**The strain along [001] under uniaxial stress needed for a given mean nearest-neighbour distance of Mg5ZnO6 (P2/m)**

Calculations with SevenNet-l3i5 in SevenNet are used to find at which strain along [001] under uniaxial stress the mean nearest-neighbour distance of Mg5ZnO6 (P2/m) equals 2.1254 Å, within 0.0007 Å. Calculations are available only at -3.6, -2.4, -1.2 and 0 %.

The search begins at −1.2 %, which gives 2.1206 Å. The value found up to this point is too low. Stretching a crystal usually moves its atoms apart, so the search moves to 0 %, where the result is 2.1253 Å. Since the value is now within the tolerance, no further runs are needed. The search took two runs in all.